Finding the biaxial strain in the (100) plane that gives Al6Se7 (P2_1/m) a target density

This search looks for the biaxial strain in the (100) plane at which Al6Se7 (P2_1/m) reaches a density of 4.099 g/cm³, within 0.009 g/cm³. I ran the calculations with PBE in VASP. The available settings are limited to -1, 0, +1 and +2 %, and I have no runs at any other value.

I began with a run at +1 %, which gave 4.150 g/cm³. At this point the result is too high. I know that stretching a crystal usually lowers its density, so the next setting to try is +2 %. It gave 4.094 g/cm³. The result lies within the tolerance of the target, so no further runs are needed.